We seek the strain along [010] under uniaxial stress at which WMo (C2/m) attains a mean nearest-neighbour distance of 2.723 Å, within 0.001 Å, using EAM calculations in LAMMPS. Calculations are, however, available only at 0, +0.5, +1 and +1.5 %, so the answer must be drawn from these settings alone.

A first calculation at 0 % produces 2.734 Å. +0.5 % is taken next, because the first run, made at the outermost setting, returned a value that was too high and so left only one direction open. The value at +0.5 % is 2.731 Å. Drawing a straight line through the two most recent results, one expects the target at roughly +1.83 %. At +1.5 %, the nearest available setting, the value is 2.723 Å. This agrees with the target of 2.723 Å to within the tolerance, and the search ends after three runs.